This brief looks for the share of S replaced by I at which Rb2S (antifluorite) has a lattice parameter a of 7.670 Å, to within 0.010 Å. The calculations use PBEsol and are run with GPAW 26.7.0. For reference, the available settings are 0, 6.25, 12.5 and 25 %, and no others.

The first run, at 12.5 %, gives 7.818 Å.

Since the result is too high and the direction is not yet known, the next run is at 0 %. It yields 7.666 Å.

That is close enough to the target of 7.670 Å, and the search stops here.

By interpolation, the value would equal 7.670 Å at about 0.33 %.